This search looked for the biaxial strain in the (001) plane that gave CeO2 (fluorite) a mean nearest-neighbour distance of 2.3388 Å, within 0.0010 Å. The mean nearest-neighbour distance was calculated with PET-OMat-S, using UPET. The only settings at which runs could be carried out were -2.4, -1.6, -0.8 and 0 %.

The first setting tried was 0 %, and the result was 2.3656 Å. At this point the value was too high. From physics, stretching a crystal usually moves its atoms apart. Following this, −0.8 % was run next and gave 2.3566 Å. From a straight line through the two most recent runs, the target lay at about −2.38 %. The next run was made at −2.4 %, the nearest available setting, and gave 2.3395 Å. This met the target of 2.3388 Å within the tolerance, so the search was complete.